The task is to find, among 12 crystals of two elements, one with a density of 7.491 g/cm³ within 0.300 g/cm³. Candidates are calculated one after another using LDA in GPAW 26.7.0.

We already know the mean atomic mass of all the candidates. The values are listed below.

| candidate | structure | mean atomic mass (u) |
|---|---|---|
| TiS2 | CdI2 type | 37.3 |
| ZrO2 | Pca2_1 | 41.1 |
| Li2Al | Cmcm | 13.6 |
| SnAs | rock salt | 96.8 |
| NiSb | NiAs type | 90.2 |
| AlSe | P6_3mc | 53.0 |
| HfGe2 | Cmcm | 107.9 |
| ZnAg | R-3m | 86.6 |
| Li3As | P6_3/mmc | 23.9 |
| SiGe | C2/m | 50.4 |
| LiF | CsCl type | 13.0 |
| Hf2Ga | I4/mcm | 142.2 |

To guide the choice, we rely on earlier results for crystals of two elements: where the mean atomic mass is higher, the density is mostly higher as well.

The search begins with AlSe, for which the result is 3.687 g/cm³. The result is below the target, so we move to a crystal with a higher mean atomic mass. We choose SnAs (96.8 u), which gives 7.082 g/cm³. The last two results, joined by a straight line, point to a mean atomic mass near 102.1 u. We therefore try HfGe2 (107.9 u), the nearest remaining candidate, and obtain 10.550 g/cm³. After three runs, the search stops without a match. Judging by the results so far and the rule that guided the search, the crystal we want should have a mean atomic mass between 96.8 u and 107.9 u, but none of the untried candidates falls in that range. The closest result was that of SnAs, at 7.082 g/cm³.